For ZnTe (zinc blende), the share of Te replaced by S is sought at which the Debye temperature equals 225 K to within 6 K. The runs were made in VASP with PBEsol. The runs are limited to 0, 25, 50, 75 and 100 %, and no other settings can be calculated.

A first run was made at 100 %, giving 356 K. The first run was made at an end of the available range, and the value obtained was too high. Only settings on one side therefore remain, and 75 % is used next. A value of 307 K is obtained. According to a straight line through the last two points, the target lies at about 33 %. A run at the nearest setting, 25 %, yielded 245 K. A straight line through the last two runs reaches the target at about 9 %. The nearest available setting, 0 %, was run next and gave 226 K. This agrees with the target of 225 K within the tolerance. The search is therefore completed, after four runs.